This section determines the strain along [111] under uniaxial stress that brings the uniaxial stress of Zr3HfC4 (Pm-3m) to -3.99 GPa within 0.80 GPa. The calculations use r2SCAN in VASP. The calculations cover only the settings -2, -1, +1 and +2 %.

We begin at -2 % and obtain -8.29 GPa.

The value so far is too low. Since more stretching needs more tensile stress, the next run moves to -1 %, which gives -4.13 GPa.

This meets the target -3.99 GPa within the tolerance and ends the search after two runs.